**Crystals of three elements: selection by maximum zone-centre phonon frequency without LO shift**

Objective: a maximum zone-centre phonon frequency without LO shift of 607.97 cm⁻¹ ± 10.00 cm⁻¹ among 9 crystals of three elements. Method: r2SCAN in the unnamed plane-wave code, one candidate per run. Table of volumes per atom for all candidates, taken from earlier calculations:

<table>
<tr><th>candidate</th><th>structure</th><th>volume per atom (Å³)</th></tr>
<tr><td>Y3In2N5</td><td>Immm</td><td>13.918</td></tr>
<tr><td>AgGaS2</td><td>R-3m</td><td>20.394</td></tr>
<tr><td>InAgS2</td><td>I4/mcm</td><td>21.141</td></tr>
<tr><td>HfSn3O8</td><td>C2/m</td><td>12.228</td></tr>
<tr><td>InBP2</td><td>P-4m2</td><td>17.862</td></tr>
<tr><td>YAlN2</td><td>P4/mmm</td><td>12.082</td></tr>
<tr><td>HfNb2C</td><td>P6_3/mmc</td><td>16.152</td></tr>
<tr><td>Zn3CdO4</td><td>P-4m2</td><td>12.787</td></tr>
<tr><td>HgCdTe2</td><td>Pmn2_1</td><td>35.376</td></tr>
</table>

Earlier results for crystals of three elements show that those with a larger volume per atom mostly have a lower maximum zone-centre phonon frequency without LO shift. This guides the choice of candidates.

First candidate: AgGaS2. Calculated maximum zone-centre phonon frequency without LO shift: 402.17 cm⁻¹. Since the result is below target, HfSn3O8 is chosen for its smaller volume per atom of 12.228 Å³. It gives 770.45 cm⁻¹. By a linear estimate the target corresponds to a volume per atom of about 15.831 Å³. The nearest remaining candidate, HfNb2C (16.152 Å³), gives 603.62 cm⁻¹. This crystal meets the target, and no further candidates need to be checked.